## Matching a target shear modulus within crystals of two elements

Problem: from 11 crystals of two elements, find a crystal with a shear modulus of 75 GPa (tolerance 2 GPa). The shear modulus is computed with MEAM in LAMMPS for one candidate at a time. Earlier calculations give the following values of mean nearest-neighbour distance for the candidates.

\begin{tabular}{lr}
\hline
candidate & mean nearest-neighbour distance (Å) \\
\hline
MnFe2 (Fmmm) & 2.48 \\
CoCu (P4/nmm) & 2.52 \\
Cu5Pt (P2/m) & 2.56 \\
LiMg2 (P-62m) & 3.12 \\
Co3Ni2 (C2/m) & 2.49 \\
Cu5Pt (C2/m) & 2.56 \\
Ni3Pd (C2/m) & 2.52 \\
Cu2Pd5 (C2/m) & 2.57 \\
Ni3Pd (P6\_3/mmc) & 2.54 \\
Co3Pd2 (I4/mmm) & 2.57 \\
FePd3 (Pmmm) & 2.72 \\
\hline
\end{tabular}

For crystals of two elements, earlier results suggest that a larger mean nearest-neighbour distance usually comes with a lower shear modulus, so the choice follows that trend.

The search begins with CoCu, and the result is 60 GPa. The value is too low. Moving to a smaller mean nearest-neighbour distance, we calculate MnFe2, whose mean nearest-neighbour distance is 2.48 Å, and obtain 74 GPa. Its result lies within the tolerance, so this is the crystal that was looked for.